## Finding a crystal with a set electron affinity among films that contain oxygen

Of 12 films that contain oxygen, we looked for one with an electron affinity of 1.98 eV to within 0.20 eV, calculating the electron affinity with r2SCAN+rVV10 in VASP for one candidate at a time. All structures had first been relaxed with r2SCAN. The table below lists the band gap of each candidate from earlier calculations.

\begin{tabular}{lrrr}
\hline
candidate & crystal structure & film & band gap (eV) \\
\hline
ThSeO(100) & P4/nmm & 4.0 Å & 3.204 \\
TiO2(001) & rutile & 7.4 Å & 1.890 \\
Al2O3(100) & C2/m & 22.9 Å & 5.161 \\
ZrGeO4(010) & Cmmm & 13.4 Å & 1.740 \\
HfMoN2O2(001) & C2/m & 13.0 Å & 1.473 \\
Ta2O5(010) & Pmmn & 19.5 Å & 1.445 \\
Ga2O3(0001) & R-3c & 9.0 Å & 3.471 \\
MoO2(001) & Fd-3m & 8.1 Å & 0.247 \\
LaOF(0001) & R-3m & 13.4 Å & 4.445 \\
FeHO2(100) & Pmn2\_1 & 8.3 Å & 0.598 \\
Sc2HfGeO7(010) & Cm & 13.2 Å & 4.419 \\
Bi2O3(100) & P2\_1/c & 10.8 Å & 2.785 \\
\hline
\end{tabular}

We relied on a trend seen earlier for films that contain oxygen, where those with a larger band gap mostly had a smaller electron affinity.

We started with FeHO2(100), which gave 5.29 eV. The result was above the target, so Sc2HfGeO7(010) came next, at a larger band gap of 4.419 eV. It gave 2.51 eV. A straight line through the last two results put the target at a band gap of about 5.147 eV. Of those left, Al2O3(100) came nearest, at 5.161 eV, and gave 1.93 eV. It met the target of 1.98 eV, so no further crystals were examined.